**Choosing from crystals of three elements by minimum direct gap**

The target is a minimum direct gap of 2.492 eV, within 0.100 eV, among 12 crystals of three elements. Each candidate's minimum direct gap is calculated in turn with mBJ in VASP. Before these calculations, the structures were relaxed with HSE06, a different method.

Below is the mean atomic mass of each candidate, which is already known.

<table>
<tr><th>candidate</th><th>structure</th><th>mean atomic mass (u)</th></tr>
<tr><td>SrZrO3</td><td>I4/mcm</td><td>45.37</td></tr>
<tr><td>Ca6SeS5</td><td>P-62m</td><td>39.98</td></tr>
<tr><td>BiFeO3</td><td>R3c</td><td>62.56</td></tr>
<tr><td>CdPb4Te5</td><td>C2/m</td><td>157.92</td></tr>
<tr><td>SnPb3O4</td><td>I4mm</td><td>100.54</td></tr>
<tr><td>Pb2Bi2O7</td><td>Fd-3m</td><td>85.85</td></tr>
<tr><td>Na3PSe4</td><td>I-43m</td><td>51.98</td></tr>
<tr><td>LaTaO4</td><td>Cmc2_1</td><td>63.98</td></tr>
<tr><td>Ba2SnO4</td><td>I4/mmm</td><td>65.34</td></tr>
<tr><td>AlCuO2</td><td>P6_3/mmc</td><td>30.63</td></tr>
<tr><td>HfSiO4</td><td>I4_1/amd</td><td>45.10</td></tr>
<tr><td>Cd6SeS5</td><td>P-62m</td><td>76.14</td></tr>
</table>

Among crystals of three elements, a higher mean atomic mass has mostly gone with a smaller minimum direct gap in earlier results. That guided the choice here.

The first candidate is AlCuO2, with a minimum direct gap of 3.247 eV.

The result is above the target, so I took SrZrO3, with a higher mean atomic mass of 45.37 u. It gives 4.694 eV.

Contrary to expectation from mean atomic mass, the result for SrZrO3 lies further from the target. The search continues with another candidate. Since the value is too high, the next choice is SnPb3O4, whose mean atomic mass is higher at 100.54 u. The result is 2.432 eV.

That meets the target of 2.492 eV, and the search stops after three runs.